Search over biaxial strain in the (001) plane for a chosen density of Al2Ga2Sb3P (Pm)

The aim was to find the biaxial strain in the (001) plane at which the density of Al2Ga2Sb3P (Pm) reached 4.465 g/cm³, within 0.007 g/cm³. Calculations with PBEsol in VASP were used. Runs were possible only at 0, +0.75, +1.5 and +2.25 %.

Run 1 was made at 0 % and gave 4.597 g/cm³. The last value came out too high. As stretching a crystal usually lowers its density, the appropriate side was clear, and +1.5 % produced 4.506 g/cm³. From a straight line through the last two points, the target lay at about +2.18 %. A run at the nearest available setting, +2.25 %, returned 4.463 g/cm³. As this lay within the tolerance, the search stopped here, having used three runs.